# Which biaxial strain in the (10-10) plane gives the wanted in-plane stress for SiC (P6_3mc)

The in-plane stress of SiC (P6_3mc) should come to -5.77 GPa, within 0.60 GPa. The question is which biaxial strain in the (10-10) plane achieves this. Runs with r2SCAN in the unnamed plane-wave code are used to find out. Settings are fixed in advance. They are -1, -0.5, +0.5 and +1 %, and runs are possible at these only.

The search starts at +0.5 %. The result is 2.83 GPa. So far the result is too high. Since more stretching needs more tensile stress, the search moves to -1 %. That run gives -5.96 GPa.

The result meets the target of -5.77 GPa within the tolerance. The search stops after two runs. Exactly -5.77 GPa would lie at about -0.968 %. This follows from interpolation between the runs.